### Matching a target effective electron mass within a set of crystals that contain indium

Among 10 crystals that contain indium, the goal is an effective electron mass of 0.129 mₑ, within 0.020 mₑ. Candidates are calculated individually with LDA using CP2K.

The band gap values below come from earlier calculations, one for each candidate.

| candidate | band gap (eV) |
|---|---|
| InPO4 (Pnma) | 2.952 |
| Ga2In3As2P3 (Imm2) | 0.342 |
| Zn2GaIn3O8 (Cm) | 0.786 |
| ScTiInSiO7 (P1) | 3.435 |
| Al2InSb2As (Cm) | 0.650 |
| In4Si3O12 (I-43d) | 1.351 |
| AlGaIn3P5 (Cm) | 0.998 |
| ScAlIn2N4 (Pm) | 1.311 |
| AlInS3 (R32) | 1.440 |
| AlGa2InSb4 (Pm) | 0.296 |

For crystals that contain indium, earlier results show that those with a larger band gap mostly have a larger effective electron mass. That helps decide which candidate to try next.

Starting with InPO4, the calculated effective electron mass is 0.410 mₑ.

The value is above the target. A crystal with a smaller band gap is needed, so I took AlInS3 (band gap of 1.440 eV), and it gives 0.133 mₑ.

With this result the crystal counts as a match for 0.129 mₑ, and no further candidates need to be checked.